Searching films that contain thorium for a target ionisation energy

In this example we had 10 films that contain thorium and wanted to find one with an ionisation energy of 5.2 eV, within 0.1 eV. We calculated the ionisation energy with PBEsol in the unnamed plane-wave code, one candidate at a time.

For each candidate, the band gap was available from earlier calculations, and we gathered these values into the table below.

<table>
<tr><th>candidate</th><th>crystal structure</th><th>film</th><th>band gap (eV)</th></tr>
<tr><td>ThAgPO(100)</td><td>P4/nmm</td><td>4.0 Å</td><td>0.2</td></tr>
<tr><td>ThSO(100)</td><td>P4/nmm</td><td>5.9 Å</td><td>2.4</td></tr>
<tr><td>ThSiO4(100)</td><td>I4_1/amd</td><td>10.7 Å</td><td>4.4</td></tr>
<tr><td>ThHfAg2P2O2(100)</td><td>–</td><td>8 Å, Hf at the surface</td><td>0.2</td></tr>
<tr><td>Th5Si5S4O16(110)</td><td>–</td><td>13 Å, S at the surface</td><td>2.1</td></tr>
<tr><td>ThS2(001)</td><td>Pnma</td><td>12.8 Å</td><td>1.5</td></tr>
<tr><td>ThSeO(100)</td><td>P4/nmm</td><td>10.0 Å</td><td>1.3</td></tr>
<tr><td>ThSbTe(100)</td><td>P4/nmm</td><td>8.8 Å</td><td>0.3</td></tr>
<tr><td>ThCl4(110)</td><td>I4_1/amd</td><td>9.0 Å</td><td>3.7</td></tr>
<tr><td>ThTi2O6(010)</td><td>C2/m</td><td>3.8 Å</td><td>3.3</td></tr>
</table>

We used a trend seen in earlier results for films that contain thorium: those with a larger band gap mostly had a higher ionisation energy. This guided which candidate we picked.

We started with ThHfAg2P2O2(100). Its ionisation energy was 4.0 eV.

We were below the target. Following the rule of thumb, we tried ThS2(001), whose band gap of 1.5 eV is larger. The result was 5.2 eV.

That was close enough, and we had found the crystal we were after.